# Searching crystals that contain boron for a target minimum direct gap

Among 12 crystals that contain boron, the aim is to find one whose minimum direct gap equals 5.8 eV to within 0.1 eV. Candidates are calculated one after another with HSE06@PBE in GPAW 26.7.0. The structures were taken from an earlier relaxation with rev-vdW-DF2. The candidates and their known mean atomic mass are listed in the table below.

```
candidate,structure,mean atomic mass (u)
BP,P-6m2,20.89
In3B5N8,Pmm2,31.91
BAs,P-6m2,42.87
BN,P-6m2,12.41
AlBN2,P-62m,16.45
YAlB2N4,P3m1,24.19
InB2N3,R-3c,29.74
BP,wurtzite,20.89
AlB3SbN3,Imm2,27.90
AlB3P2N2,Cm,18.67
AlB5P3N3,P-6m2,18.00
AlB2N3,Amm2,15.10
```

Among crystals that contain boron, a higher mean atomic mass mostly goes with a smaller value of minimum direct gap, according to earlier results. The search makes use of this.

The first candidate is AlB2N3, with a minimum direct gap of 4.5 eV. The result lies below the target. The search therefore moves to BN, whose mean atomic mass is lower at 12.41 u, and obtains 5.8 eV. This is the crystal that was looked for, and the search ends.